Take 13 crystals of space group C2/m that contain sulfur. We're looking for a density of 7.74 g/cm³, to within 0.20 g/cm³. We compute one candidate at a time, with PET-OMAD-S in UPET 0.3.1. The table lists the mean atomic mass for each candidate. We have those numbers already.

| candidate | mean atomic mass (u) |
|---|---|
| CsRbCu2S4 | 59.2 |
| Sr3Nb4Pb3S16 | 68.0 |
| CsK2La3S6 | 68.3 |
| Ge4TeSe2S | 76.0 |
| Pb6SeS5 | 123.5 |
| Sn4TeSe2S | 99.1 |
| Ge4Te2SeS | 82.1 |
| TiSn3Se4S4 | 70.7 |
| Sc6As2S | 50.2 |
| BiTeS | 122.9 |
| TiW2SnS8 | 65.9 |
| Pb4TeSe2S | 143.3 |
| K2Ag4S3 | 67.3 |

In crystals of space group C2/m that contain sulfur, earlier results link the two. A higher mean atomic mass mostly means a higher density. We let that steer the choice.

1. Let's begin with TiW2SnS8. We get 5.53 g/cm³.
2. That's below the target. We go for a higher mean atomic mass: Sn4TeSe2S, with 99.1 u. Result: 6.16 g/cm³.
3. The value is too low, so we move to a higher mean atomic mass. We take Pb6SeS5 (123.5 u) and get 7.84 g/cm³.

Good. This is the crystal we wanted.